**The minimum direct gap of crystals of space group Cm that contain tellurium and a search for a target value**

I have 12 crystals of space group Cm that contain tellurium to choose from and want one with a minimum direct gap of 1.29 eV, within 0.06 eV. The minimum direct gap is calculated with HSE06@PBE in GPAW 26.7.0, candidate by candidate. The crystal structures used here had already been relaxed with PBEsol. The following list shows the mean atomic mass of all candidates, which is available before the search begins.

| candidate | mean atomic mass (u) |
|---|---|
| Bi2Sb2Te5S | 133.2 |
| Ge3Te2S | 84.2 |
| Zn3CdTe4 | 102.4 |
| Zn3CdHgTe5 | 114.7 |
| Hg3PbTe2Se2 | 152.8 |
| Pb4TeSe2S | 143.3 |
| MgCd5TeSe5 | 92.4 |
| Zn3PbTe2Se2 | 102.1 |
| Cd3PbTe2Se2 | 119.7 |
| Cd7HgTe8 | 125.5 |
| Zn2Be2Te3S | 70.5 |
| Ca4TeSe3 | 65.6 |

I choose the next candidate using a trend from earlier results: in crystals of space group Cm that contain tellurium, a higher mean atomic mass mostly comes with a smaller minimum direct gap.

For Zn3PbTe2Se2, the first crystal I calculate, the result is 2.04 eV.

Since the value is too high, I choose a crystal with a higher mean atomic mass, namely Cd7HgTe8 at 125.5 u. Its result is 1.27 eV.

This crystal meets the requirement, so no further candidates need to be checked.